Screening crystals that contain antimony by formation energy

In this exercise, the formation energy of 13 crystals that contain antimony is calculated one at a time with r2SCAN in the unnamed code until one comes within 0.1000 eV/atom of -1.9733 eV/atom.

Each candidate's mean atomic mass is given below. It does not need to be calculated:

\begin{tabular}{lr}
\hline
candidate & mean atomic mass (u) \\
\hline
NiSb2 (Pnnm) & 100.7 \\
In6Sb3AsP2 (P31m) & 99.3 \\
Tl6BiSb5 (P-4m2) & 170.3 \\
AgSbS (Pnma) & 87.2 \\
In6Sb2AsP3 (P3m1) & 91.7 \\
Ca2AgAuSb4 (P-4m2) & 109.0 \\
NbAl2SbO8 (Cm) & 33.1 \\
Li2Sb2Se3S (Pm) & 65.8 \\
AlGa4Sb3AsP (P1) & 77.7 \\
Al2GaInB2Sb6 (C2) & 82.6 \\
CaSbO3 (cubic perovskite) & 42.0 \\
K4TaSbO6 (P3) & 46.3 \\
Sr2Ti2Sb2OF2 (I4/mmm) & 63.2 \\
\hline
\end{tabular}

For crystals that contain antimony, the mean atomic mass and the formation energy mostly rise together in earlier results, with a higher mean atomic mass going with a higher formation energy. The choice below follows this.

Starting with Li2Sb2Se3S, the result is -0.7078 eV/atom. Too high. A lower mean atomic mass is needed, so NbAl2SbO8 (33.1 u) is next, giving -2.6354 eV/atom. A straight line through the last two results puts the target at a mean atomic mass of about 44.3 u. Among the candidates left, K4TaSbO6 comes nearest (46.3 u), and it gives -2.0389 eV/atom. That is within the tolerance, so this crystal is the answer, found after three runs.